Finding a crystal with a given minimum direct gap among crystals of three elements

This example searches among 13 crystals of three elements. The goal is a minimum direct gap of 0.44 eV, within 0.10 eV. Each run calculates one candidate with r2SCAN in VASP.

Each candidate's volume per atom is known from earlier calculations and is shown in the table.

```
candidate	structure	volume per atom (Å³)
AlB3N4	Amm2	7.04
Cd6SeS5	P3m1	26.02
ZrGeTe4	Cmc2_1	31.38
CsZn4P3	P4/mmm	21.45
CaCd2As2	P-3m1	24.28
Ca3SeS2	P-3m1	24.19
FePI	Pmn2_1	18.23
HfCdO3	C2/m	13.58
NaNbO3	R3c	11.94
Cu4I3Cl	P-43m	25.20
MgZrO3	Cm	12.06
Li2SiTe3	Imm2	29.50
Ba2HfSe4	I4/mmm	31.14
```

What do earlier results tell us? For crystals of three elements, the minimum direct gap is mostly smaller when the volume per atom is larger. We pick candidates with this in mind.

The first candidate is MgZrO3. Its minimum direct gap comes out as 3.55 eV. The result lies above the target. So we turn to Li2SiTe3, which has a larger volume per atom of 29.50 Å³. Its value is 0.48 eV. This matches the target of 0.44 eV, so this crystal is the answer.